**Screening crystals of space group C2/m by their minimum direct gap**

The target is a minimum direct gap of 2.1 eV, with a tolerance of 0.2 eV. There are 13 crystals of space group C2/m to choose from. We calculate them one at a time, with r2SCAN in GPAW. Here is a table of the volume per atom for all candidates. The values come from earlier calculations.

```
candidate  volume per atom (Å³)
Ge3Te2Se                  24.91
Li2ScBiS4                 19.89
NaSbS2                    23.40
AgPSe2                    23.59
Si                        21.01
SiGe2SnO8                  9.56
Na2CO3                    11.28
Si3SnO8                    8.81
Ge5TeSe4                  22.96
Ge6TeSe5                  23.29
LiPSe2                    21.91
TiZnTl2S4                 21.77
NaPSe2                    26.66
```

Here is a useful pattern from earlier results. Among crystals of space group C2/m, the minimum direct gap is mostly smaller when the volume per atom is larger. This guides the search.

The search starts at Si. There the minimum direct gap is 0.7 eV. This falls short of the target. Next we look for a smaller volume per atom. We take Li2ScBiS4, whose volume per atom is 19.89 Å³. It yields 2.1 eV. So this crystal matches the target of 2.1 eV. We can stop the search now.